Search over strain along [110] under uniaxial stress for a target minimum direct gap of CdGeAs2 (I-42d)

The question here is at which strain along [110] under uniaxial stress the minimum direct gap of CdGeAs2 (I-42d) comes within 0.01 eV of 0.37 eV. I answered it with HSE06 calculations in the unnamed code. Only the settings -3, -1.5, 0, +1.5 and +3 % are open to calculation here.

The first run, at 0 %, gives 0.45 eV. This is above the target. To learn which way to go, I made a second run at −3 % and obtained 0.57 eV.

The linear estimate from the last two runs is about +2.0 %. I used +1.5 %, the nearest setting available, and it gives 0.39 eV. The last step went the right way but not far enough, so I ran +3 %, further on. It gives 0.37 eV. This is within the tolerance, so I ended the search here.